## Candidates for a target transverse speed of sound among crystals of space group Pmn2_1

Objective: identify which of 10 crystals of space group Pmn2_1 has a transverse speed of sound of 4.12 km/s, within 0.09 km/s. The transverse speed of sound is calculated with PBEsol in the unnamed code, one candidate at a time.

For each candidate, mean nearest-neighbour distance is already available from earlier calculations:

\begin{tabular}{lr}
\hline
candidate & mean nearest-neighbour distance (Å) \\
\hline
In2SeS & 2.57 \\
ScInN2 & 2.10 \\
TiWN & 2.06 \\
ZrHfN & 2.23 \\
FeSbI & 2.52 \\
VSnO4 & 1.93 \\
VWO4 & 1.93 \\
CuBiPCl & 2.36 \\
ZrGeO4 & 1.94 \\
HfSiO4 & 1.86 \\
\hline
\end{tabular}

The choice of candidate follows a trend seen in earlier results for crystals of space group Pmn2_1. There, a larger mean nearest-neighbour distance mostly comes with a lower transverse speed of sound.

CuBiPCl is calculated first. Its transverse speed of sound is 1.75 km/s. To raise the value, a crystal with a smaller mean nearest-neighbour distance is taken: HfSiO4, at 1.86 Å. Its result is 4.14 km/s. This is the crystal sought, and the search ends.